Finding the share of La replaced by Y that gives La3NbO7 (Cmcm) a chosen volume per atom

For La3NbO7 (Cmcm), the volume per atom should reach 13.472 Å³, within 0.090 Å³. The share of La replaced by Y needed is found with SevenNet-0 in SevenNet. The choice is limited to 0, 33.3, 66.7, 83.3 and 100 %, since runs are possible only there.

The first result, at 83.3 %, is 13.740 Å³. The result lies above the target, and one run cannot tell which way to move. Trying 33.3 % gives 14.626 Å³. The last two runs, joined by a straight line, point to about 98 %. At 100 %, the nearest available setting, the value is 13.478 Å³. The result is within the tolerance, and no further run is needed.